The biaxial strain in the (010) plane at which Al4W (Cm) attains a prescribed in-plane stress

This section seeks the biaxial strain in the (010) plane for which Al4W (Cm) attains an in-plane stress of 1.25 GPa, allowing a deviation of 0.20 GPa. The in-plane stress is calculated with PET-OMat-S using UPET 0.3.1. Runs were possible at -1, -0.5, +0.5 and +1 % only, and the discussion below is confined to these settings.

Beginning at +1 %, the first run returns 2.42 GPa. At +0.5 %, the calculation gives 1.24 GPa. This setting was selected because the preceding value was too high and because more stretching needs more tensile stress. The result agrees with the target of 1.25 GPa to within the tolerance, so no further runs are required. An interpolation between the runs places the exact value of 1.25 GPa at approximately +0.504 %.